Among 8 crystals that contain arsenic, which one has a maximum zone-centre phonon frequency without LO shift of 239 cm⁻¹? The tolerance is 7 cm⁻¹. Candidates are calculated one after another with PBEsol in VASP 6.6.1.

The following table gives the mean atomic mass of all candidates. These values were available before the search.

| candidate | mean atomic mass (u) |
|---|---|
| SrZn2As2 (P-3m1) | 73.6 |
| CuAsS2 (P3m1) | 50.6 |
| Ga4SbAs3 (Amm2) | 78.2 |
| Cu2As (P4/nmm) | 67.3 |
| Al4Sb2AsP (Pm) | 57.2 |
| Al3AsP2 (Imm2) | 36.3 |
| Ga5InSb3As3 (Cm) | 87.8 |
| CaMo2As2 (I4/mmm) | 76.4 |

Earlier results for crystals that contain arsenic show that those with a higher mean atomic mass mostly have a lower maximum zone-centre phonon frequency without LO shift. This trend guides the choice of candidates. The search begins with SrZn2As2, which gives a maximum zone-centre phonon frequency without LO shift of 197 cm⁻¹. The result falls short of the target. So we choose Cu2As, whose mean atomic mass is lower at 67.3 u. Its result is 235 cm⁻¹. The tolerance is met by this crystal. The search took two runs in total.